**Search among films with (010) faces for a specified ionisation energy**

Which of 13 films with (010) faces has an ionisation energy of 5.00 eV within 0.08 eV? To answer this, candidates were calculated one after another using r2SCAN as implemented in GPAW 26.7.0. Each candidate's band gap is already known from earlier calculations, and the values are tabulated as follows.

| candidate | crystal structure | film | band gap (eV) |
|---|---|---|---|
| Si2Ge3Sn(010) | Imm2 | 18.2 Å, H-capped | 0.71 |
| CsCN(010) | Amm2 | 14.4 Å | 4.83 |
| In3SbAsP(010) | Imm2 | 4.4 Å | 1.26 |
| Sr3As4(010) | Fdd2 | 8.9 Å | 0.90 |
| TiGeO4(010) | Cmmm | 9.8 Å | 1.16 |
| SiGe(010) | Cm | 5.9 Å, H-capped | 1.66 |
| AlB2N3(010) | Cc | 4.0 Å | 3.05 |
| Al2InSb3(010) | Imm2 | 13.3 Å | 0.86 |
| AlGa4As5(010) | Cm | 8.1 Å | 1.37 |
| Al4CO4(010) | Cmc2_1 | 8.6 Å | 0.90 |
| SrSO3(010) | P2_1/m | 7.9 Å | 4.48 |
| Si2GeN4(010) | P2_1/m | 7.4 Å | 1.33 |
| MgZn2Se3(010) | Imm2 | 12.2 Å | 2.56 |

For films with (010) faces, earlier calculations indicate that the ionisation energy is mostly higher where the band gap is larger. This relation informed the order in which candidates were examined. We began with AlGa4As5(010), obtaining an ionisation energy of 5.34 eV. Being above the target, this result points to a smaller band gap. Sr3As4(010), with 0.90 eV, was therefore calculated next and gives 3.38 eV. Joining the last two points by a straight line suggests a band gap of roughly 1.29 eV. We therefore calculated In3SbAsP(010) (1.26 eV), the closest of those left, obtaining 4.97 eV. This crystal meets the requirement, and no further candidates were examined.